Matching a wanted volume per atom among crystals that contain barium

Which of 16 crystals that contain barium has a volume per atom of 44.11 Å³, within 0.90 Å³? To find out, the volume per atom is calculated with MACE-MPA-0 in MACE, one candidate at a time.

What is known in advance is the mean atomic mass of each candidate, given in the following table.

| candidate | structure | mean atomic mass (u) |
|---|---|---|
| BaLiBi | P-6m2 | 118 |
| BaCaGe2H4O8 | I-4 | 28 |
| BaSrH3NO6 | P-6 | 28 |
| BaSr3O4 | Pm-3m | 58 |
| Ba2LaVCu2O8 | P4/mmm | 51 |
| Ba2SrZrSn2O9 | P3m1 | 56 |
| BaI2 | Pnma | 130 |
| BaSrHfSnO6 | Pmmm | 62 |
| Ba2ZrTiO6 | P4mm | 51 |
| Ba2NbFeO6 | Fm-3m | 52 |
| BaPd4O8 | R-3m | 53 |
| Ba2SrSi6 | C2/m | 59 |
| BaHfIr6Si4 | P6/mmm | 132 |
| BaHfCuO4 | I4mm | 63 |
| BaSrHfNbO6 | P4_2/mmc | 59 |
| BaSrGe2S6 | P-6m2 | 56 |

A pattern from earlier results for crystals that contain barium helps here: those whose mean atomic mass is higher mostly have a volume per atom that is larger.

1. The first candidate is BaSrH3NO6, with a volume per atom of 12.83 Å³.
2. The value falls short, which calls for a higher mean atomic mass. Next comes BaI2, with 130 u, and it yields 44.30 Å³.

That matches the target of 44.11 Å³ within the tolerance, so the search ends with this crystal.